Question: at which biaxial strain in the (001) plane does the volume per atom of AlGaSe2 (I4/mcm) come to 23.51 Å³, within 0.03 Å³? I answer it with SCAN+rVV10 calculations in VASP. I have no settings other than 0, +0.5, +1 and +1.5 % to work with.

At 0 % the result is 23.34 Å³.

So far the result is too low. I know that stretching a crystal usually gives it more volume. That points to +0.5 %, and there I got 23.53 Å³. That is within the tolerance, so I stop here.